Calculations with r2SCAN, performed in VASP 6.6.1, are used to locate the strain along [100] under uniaxial stress at which HfNb3O8 (Pmmm) has a uniaxial stress of 4.9 GPa, within 0.5 GPa. Within this study, a crystal can be computed at -2, -1, +1 and +2 % only.

An initial run is made at −2 %, and it gives −5.3 GPa. It is well established that more stretching needs more tensile stress. As the current result was too low, the setting +1 % was the sensible next choice, and it returned 2.5 GPa. A straight line through the previous two results meets the target at approximately +1.9 %. Running at the nearest available setting, +2 %, gives 4.8 GPa. The result falls within the tolerance, which concludes the search.